### Screening of crystals that contain aluminium by effective hole mass

Calculations with LDA in CP2K 2026.2 were performed for one candidate at a time, in order to identify among 11 crystals that contain aluminium one whose effective hole mass is 0.577 mₑ, within 0.050 mₑ. The structures used had been relaxed beforehand with PBEsol.

The following table gives the band gap of the candidates, taken from earlier calculations.

| candidate | band gap (eV) |
|---|---|
| Al2Ga3AsP4 (Cm) | 1.40 |
| Al4InSb5 (R3m) | 0.80 |
| Al2Ga3Sb4As (Cm) | 0.37 |
| Al2Ga3InN6 (R3) | 2.03 |
| Sc2Al2InN5 (C2/m) | 1.67 |
| Sc2AlBiO6 (P-6m2) | 1.81 |
| ScAlGa2N4 (Pm) | 2.65 |
| Sc2AlInSe6 (R3) | 0.61 |
| Al6Sb5As (Pm) | 0.71 |
| AlBiO3 (R3c) | 2.59 |
| Al4GaAs5 (R3m) | 1.15 |

Among crystals that contain aluminium, a larger band gap has been found in earlier results to go mostly with a larger effective hole mass, and the choice of candidates was guided accordingly. For Al4GaAs5, the first candidate, the calculation gave 0.189 mₑ. Too low a result led to the choice of a crystal with a larger band gap, namely Sc2Al2InN5 (1.67 eV), which yielded 0.594 mₑ. The result matches the target of 0.577 mₑ, and the search among the crystals was ended.